The question here is at which strain along [001] under uniaxial stress the minimum direct gap of Rb4Ca3CdCl12 (Im-3m) reaches 4.56 eV, within 0.01 eV, and calculations with PBEsol in CP2K are used to answer it. The geometries on which these values rest were obtained earlier by relaxation with LDA. Only the settings -0.75, 0, +0.75 and +1.5 % are open to calculation, which means that the value in question has to be located within this fixed set.

We begin at 0 %, where the calculation gives 4.53 eV. This is too low, and since a single run does not show which way to go, a second run is made at +0.75 %. It gives 4.50 eV. A straight line through the last two runs reaches the target at about -0.75 %. The nearest available setting is -0.75 %, which gives 4.56 eV. The value is within the tolerance, so the search stops at this point.